I looked for the biaxial strain in the (001) plane at which the minimum direct gap of SiGe5N8 (Pm) comes to 2.66 eV, within 0.01 eV, using PBE in CP2K 2026.2. Before these calculations, the structures were relaxed with PBEsol, a different method. Settings other than -3.6, -2.4, -1.2 and 0 % cannot be run.

The first run, at 0 %, gives 2.56 eV. With the first run at the limit of the range giving a value that was too low, every remaining setting lies on one side of it. Next in line was -1.2 %, which gave 2.66 eV. The result is within the tolerance. The search is finished after two runs.